Task: among 11 crystals that contain molybdenum, find one with a density of 5.590 g/cm³, within 0.200 g/cm³. Method: PET-MAD-S 1.6. Program: UPET. One candidate per run. For every candidate, the mean atomic mass is known in advance. It is listed below.

| candidate | structure | mean atomic mass (u) |
|---|---|---|
| WMoO6 | P4cc | 47 |
| AlMoSi | P3_212 | 50 |
| W3MoSi8 | P2/m | 73 |
| HfTa2MoC4 | R3m | 86 |
| TaW2MoSi8 | P2/m | 72 |
| WMo3N4 | Pmm2 | 66 |
| WMo2N3 | P6_3/mmc | 70 |
| Zr3Ru2MoSi3 | Amm2 | 73 |
| TaMo2N3 | P-6m2 | 69 |
| Hf2TiMoN2 | Amm2 | 88 |
| Ti2TaAl12Mo | P4/mmm | 44 |

For crystals that contain molybdenum, earlier results link mean atomic mass and density. A higher mean atomic mass mostly comes with a higher density. The choice below follows this.

Start with W3MoSi8. The run gives 9.067 g/cm³. Too high. So the next candidate has a lower mean atomic mass. This is AlMoSi, at 50 u. Result: 5.909 g/cm³. A linear estimate places the target near a mean atomic mass of 48 u. The next candidate is WMoO6 (47 u), the closest of those remaining, with a result of 5.710 g/cm³. This is the crystal we were looking for. No further candidate is needed.